### Finding the share of Ni replaced by Co that gives Ni3AuSn4 (P2/m) a target lattice parameter a

We want to find the share of Ni replaced by Co at which Ni3AuSn4 (P2/m) has a lattice parameter a of 5.162 Å, to within 0.006 Å, using PET-OMat-S in UPET 0.3.1. The settings open to us are 0, 33.3, 66.7 and 100 %, and no runs are possible in between.

At 100 %, the first calculation yields 5.283 Å. The first run used the setting at the very end of the range, and its result came out too high. That leaves only the settings on one side of it, so the next run used 66.7 %, which gave 5.257 Å. That moved in the right direction without reaching the target, so we continue to 0 % and get 5.165 Å. This lies within the tolerance of the target, so the search ends here, after three runs.